Among 10 crystals of space group C2/m, one with a band gap of 4.36 eV is wanted, to within 0.10 eV. The band gap is obtained for each candidate in turn with HSE06@PBE, using GPAW. Before these calculations, the crystal structures were relaxed with r2SCAN+rVV10. Each candidate is listed below together with its mean atomic mass, which is already known.

```json
[
  {"candidate": "Ge2OF2", "mean atomic mass (u)": 40},
  {"candidate": "GeSnBi4Te8", "mean atomic mass (u)": 146},
  {"candidate": "GeBiSbTe4", "mean atomic mass (u)": 131},
  {"candidate": "SnBiSbTe4", "mean atomic mass (u)": 137},
  {"candidate": "AlBN2", "mean atomic mass (u)": 16},
  {"candidate": "Pb2OF2", "mean atomic mass (u)": 94},
  {"candidate": "InBN2", "mean atomic mass (u)": 38},
  {"candidate": "AlB2N3", "mean atomic mass (u)": 15},
  {"candidate": "GeSnSb4Te8", "mean atomic mass (u)": 121},
  {"candidate": "Sn2OF2", "mean atomic mass (u)": 58}
]
```

Earlier results for crystals of space group C2/m show that those with a higher mean atomic mass mostly have a smaller band gap. This trend, which holds for crystals of space group C2/m, guides the choice of candidates. Beginning with InBN2, the result is 1.25 eV. The result is below the target, which points to a crystal with a lower mean atomic mass. AlB2N3, whose mean atomic mass is 15 u, gives 4.44 eV. AlB2N3 meets the target with 4.44 eV.